The aim is to find, among 8 films that contain silver, one with an ionisation energy of 5.313 eV, within 0.060 eV. Candidates are calculated one after the other with LAK in VASP 6.6.1. The geometries had been relaxed with PBE before the present calculations. Earlier calculations give the band gap of each candidate:

| candidate | crystal structure | film | band gap (eV) |
|---|---|---|---|
| InAgSe2(110) | I-42d | 8.8 Å | 1.48 |
| Ag2SO4(001) | Fddd | 9.2 Å | 1.87 |
| K2TaAgS4(010) | Fddd | 16.9 Å | 2.24 |
| Ag2CO3(001) | P2_1/m | 10.0 Å | 1.49 |
| NaAgCl2(110) | – | 8 Å, Ag at the surface | 2.77 |
| CuAgS(010) | Cmcm | 10.3 Å | 0.75 |
| Li4AgCl5(100) | I4/mmm | 7.5 Å | 3.72 |
| Ag2O(111) | Pn-3m | 8.3 Å | 0.74 |

The search is guided by earlier results for films that contain silver, in which a larger band gap mostly came with a higher ionisation energy.

The first candidate is Li4AgCl5(100). Its ionisation energy comes out as 6.628 eV. Too high. A crystal with a smaller band gap is chosen, Ag2SO4(001) (1.87 eV), and gives 6.718 eV. With Ag2SO4(001), the value moved away from the target instead of toward it. The band gap is only a rough guide. The search proceeds. Since the value is above the target, the search moves to a smaller band gap. Ag2O(111), at 0.74 eV, yields 5.292 eV. The crystal meets the criterion, so no further candidate is needed. Total: three runs.